## Tuning the volume per atom of PtGe3TeSe3 (P4/mmm) by strain along [110] under uniaxial stress

This search aimed to find the strain along [110] under uniaxial stress that brings the volume per atom of PtGe3TeSe3 (P4/mmm) to 21.355 Å³, within 0.020 Å³. All runs used r2SCAN in VASP 6.6.1. Calculations could be set up at -2, -1, 0, +1 and +2 % and at no other settings.

A first run was made at 0 % and gave 21.509 Å³. Because stretching a crystal usually gives it more volume and the last result was too high, the next setting followed directly: -1 %. Its run gave 21.431 Å³. A linear estimate from the last two runs gave about -2.0 %. At -2 %, the nearest available setting, the result was 21.352 Å³. The value was within the tolerance, so we stopped after three runs.